### Tuning the lattice parameter a of CuBr (zinc blende) by share of Br replaced by Cl

At which share of Br replaced by Cl does the lattice parameter a of CuBr (zinc blende) come to 5.60 Å, within 0.02 Å? We answer this with calculations using PBEsol in Quantum ESPRESSO. Only the settings 0, 25, 50, 75 and 100 % were available for the calculations.

Our first run is at 25 %, and it comes out at 5.51 Å. The value is below the target. With only one run we cannot tell which direction helps, so we try 50 % as well, which gives 5.44 Å.

Since the result moved away from the target, we try the other side at 0 %. The result is 5.59 Å. The result is within the tolerance, so the search is complete after three runs in total.